**Screening of crystals of space group Pmm2 that contain platinum by mean nearest-neighbour distance**

Target: mean nearest-neighbour distance of 2.607 Å, within 0.007 Å, among 9 crystals of space group Pmm2 that contain platinum. Method PET-OMat-S, program UPET 0.3.1, one candidate per run. Already available for all candidates is the mean atomic mass:

```
candidate	mean atomic mass (u)
Pt2Ir2WMo3	155.79
Co2NiCuPt2	105.04
MnFePdPt	103.07
Fe3Ni4Pd2Pt3	100.03
ZnNiCuPt	95.67
MnFe2Pd7Pt2	108.48
MnCoPdPt5	149.46
PdPt3Mo2	147.26
Cu5AgPtRu	90.22
```

For crystals of space group Pmm2 that contain platinum, a higher mean atomic mass has mostly been found together with a larger mean nearest-neighbour distance in earlier results. The next candidate was selected on this basis.

Fe3Ni4Pd2Pt3 is calculated first: 2.574 Å.

To raise the value, MnFe2Pd7Pt2 is calculated (mean atomic mass 108.48 u, higher): 2.739 Å.

By the linear estimate, the mean atomic mass should be about 101.72 u. Nearest among the remaining crystals: MnFePdPt, 103.07 u, giving 2.694 Å.

Search closed without a match. From the results so far and the rule used to guide the search, the wanted crystal is expected to have a mean atomic mass between 100.03 u and 103.07 u, but none of the untried candidates falls in that range. The closest result was obtained for Fe3Ni4Pd2Pt3, at 2.574 Å. Runs made: three runs.